Sought: which of 13 crystals that contain nitrogen has a band gap of 4.8 eV, within 0.2 eV. The band gap is calculated with r2SCAN in VASP, one candidate at a time.

Known in advance for all candidates is the mean atomic mass, given in the following table.

```
candidate	mean atomic mass (u)
Ga6As4PN (Pm)	63.6
TiTa4N5 (P-6m2)	84.2
YSc2AlN4 (R-3m)	32.7
NbPbNO2 (P4/mmm)	69.2
HfMoN2O2 (C2/m)	55.7
Sc4InN5 (I4/m)	36.5
TaNbN2 (Pmma)	75.5
Nb3MoN4 (Pm-3m)	53.8
YGaInN3 (Imm2)	52.6
Al3BN4 (P3m1)	18.5
Ba3PN (Pm-3m)	91.4
Hf4C3N (Pm-3m)	95.5
Si5GeN8 (Pm)	23.2
```

Previous results for crystals that contain nitrogen indicate that a higher mean atomic mass mostly comes with a smaller band gap. Candidates were chosen with this in mind.

For Ga6As4PN, taken first, the band gap is 0.0 eV. Below target, so the next candidate has a lower mean atomic mass: Al3BN4 at 18.5 u, giving 4.9 eV. This crystal is the one sought, and the search ends.